We looked for the shear strain between [001] and [100] that brings the mean nearest-neighbour distance of ZrVSi (P4/nmm) to 2.547 Å (tolerance 0.002 Å), calculating with LDA in VASP 6.6.1. Calculations can only be run at the following settings: 0, +1.5, +3 and +4.5 %.

At 0 % the result is 2.577 Å.

Starting from an extreme setting gave a value above the target. That leaves only the settings on one side, and +1.5 % comes next, at 2.566 Å.

The last two points, joined by a straight line, meet the target at about +4.1 %. We used +4.5 %, the nearest setting, which gives 2.546 Å.

That is close enough: 2.546 Å at +4.5 %, against a target of 2.547 Å.